Finding the shear strain between [010] and [100] that gives Cd10Se9S (Cm) a wanted minimum direct gap

We want the minimum direct gap of Cd10Se9S (Cm) to be 1.40 eV, within 0.01 eV, and vary the shear strain between [010] and [100] to get there. The calculations use HSE06@PBE in GPAW 26.7.0. All structures used here come from an earlier relaxation with PBEsol. The calculations are limited to 0, +1.5, +3 and +4.5 %, and no other settings are possible.

The first run, at 0 %, gives 1.42 eV. Next run: +3 %, which gives 1.36 eV. It was chosen because the first run used a setting at one end of the range and gave too high a value, so all remaining candidates lie on one side.

The linear estimate from the last two runs is about +1.0 %. The nearest setting that can be used is +1.5 %. It gives 1.40 eV. That is close enough to the target 1.40 eV, and the search ends after three runs.

The runs made so far are gathered in the following table, in order.

\begin{tabular}{lr}
\hline
strain (\%) & minimum direct gap (eV) \\
\hline
0 & 1.42 \\
3 & 1.36 \\
1.5 & 1.40 \\
\hline
\end{tabular}